The search covers 11 crystals of space group P2_1/m. Its aim is a formation energy of -0.8441 eV/atom, within 0.0800 eV/atom. Each step is one calculation with PBEsol in the unnamed plane-wave code. The table below lists one value per candidate. That value is the mean nearest-neighbour distance, taken from earlier calculations.

| candidate | mean nearest-neighbour distance (Å) |
|---|---|
| AlAg | 2.670 |
| SrTiO3 | 1.946 |
| FeCo | 2.395 |
| GeSO3 | 1.649 |
| VBiSe4 | 2.352 |
| SrSeO3 | 1.889 |
| In2TeS | 2.750 |
| Pt2SiGe | 2.440 |
| Ga6Se7 | 2.537 |
| ZrTa2C3 | 2.233 |
| CoNiRu | 2.482 |

For crystals of space group P2_1/m, the mean nearest-neighbour distance and the formation energy tend to rise together. A larger mean nearest-neighbour distance usually means a higher formation energy. The search uses this pattern.

For Pt2SiGe, the first candidate, the formation energy is -0.6238 eV/atom. The target is lower. Hence VBiSe4 is tried, whose mean nearest-neighbour distance is smaller at 2.352 Å. Its value is -0.3211 eV/atom. The calculation for VBiSe4 did not bring the target closer. Clearly the mean nearest-neighbour distance does not decide alone. The search continues. Since the result is too high, the next choice is ZrTa2C3, with a smaller mean nearest-neighbour distance of 2.233 Å. The calculation gives -0.8041 eV/atom. This is the crystal sought. The search stops after three runs.